At what share of In replaced by Ga does the lattice parameter a of In2AsP (Cm) come to 15.9609 Å, within 0.0600 Å? Calculations with PBE in CP2K will settle this. The calculations are limited to a fixed set of settings, namely 0, 16.7, 66.7 and 100 %, and no values in between are available.

The first run, at 100 %, gives 14.8052 Å.
The first run used a setting at one end of the available range, and its value came out too low. Only settings on one side remain, so the next run uses 66.7 %. It gives 15.2322 Å.
A linear estimate from the last two runs puts the target at roughly 10 %. The nearest setting is 16.7 %, which gives 15.8052 Å.
Treating the last two runs as lying on a straight line, the target falls at about 3 %. At 0 %, the nearest available setting, we find 15.9561 Å.
The result is close enough to the target of 15.9609 Å, and no further runs are needed.

The table below lists every run described above, in the order in which they were made.

<table>
<tr><th>share replaced (%)</th><th>a (Å)</th></tr>
<tr><td>100</td><td>14.8052</td></tr>
<tr><td>66.7</td><td>15.2322</td></tr>
<tr><td>16.7</td><td>15.8052</td></tr>
<tr><td>0</td><td>15.9561</td></tr>
</table>